This section determines the share of O replaced by Se for which the volume per atom of SrO (rock salt) is 17.03 Å³ within 0.60 Å³. All runs use PET-OMAD-S in UPET. Runs are available at 0, 25, 50, 75 and 100 % and at no intermediate or further settings.

The run at 50 % is the first and gives 24.21 Å³. The result is too high. A second run at 25 % is needed to see the direction of the change and gives 20.78 Å³.

The change was in the right direction but too small. Going further, to 0 %, gives 16.82 Å³. This meets the target within the tolerance. The search stops here, with three runs made in total.